# Minimum direct gap of LiAlO2 (P4_12_12) as a function of thickness of a film with (001) faces

Calculations with PBEsol in Quantum ESPRESSO 7.5 are carried out at several settings of thickness of a film with (001) faces in order to determine where the minimum direct gap of LiAlO2 (P4_12_12) reaches 3.855 eV, within 0.010 eV. Runs can be carried out at 4.7, 7.8, 11 and 14.1 Å only.

The search begins at 14.1 Å, where the result is 3.892 eV.

At the extreme setting used first, the computed value is too high. The remaining settings lie on a single side, and 11 Å is taken next. It gives 3.857 eV.

This value agrees with the target of 3.855 eV within the tolerance, so no further run is required.